The task was to identify which of 11 crystals that contain gallium has a band gap of 2.033 eV within 0.040 eV. The band gap was computed successively for individual candidates with PBEsol in GPAW 26.7.0. The structures entering these calculations had been optimized with rVV10.

The following table gives the known mean atomic mass of each candidate.

| candidate | structure | mean atomic mass (u) |
|---|---|---|
| Ga2InN3 | Fmm2 | 49 |
| Sc2GaInGe4Te10 | P3m1 | 102 |
| GaInBN3 | Amm2 | 40 |
| ScGaGe2Se5 | P3m1 | 73 |
| AlGa2N3 | Fmm2 | 35 |
| GaGe2BiSe5 | P3m1 | 91 |
| AlGaBN3 | Amm2 | 25 |
| AlGa4InN6 | Cmm2 | 42 |
| GaInGe2Se5 | P3m1 | 81 |
| TiGaCl6 | R3 | 41 |
| ScGaGe2Te5 | P3m1 | 100 |

Earlier results establish a tendency within crystals that contain gallium: those with a higher mean atomic mass mostly have a smaller band gap. The candidates were chosen with this in mind. We began with GaInBN3, for which the band gap is 0.456 eV. To raise the result, we selected a crystal with a lower mean atomic mass: AlGaBN3, at 25 u. Its calculation yields 2.044 eV. This agrees with the target of 2.033 eV within the tolerance, so this crystal is the one sought, identified after two runs.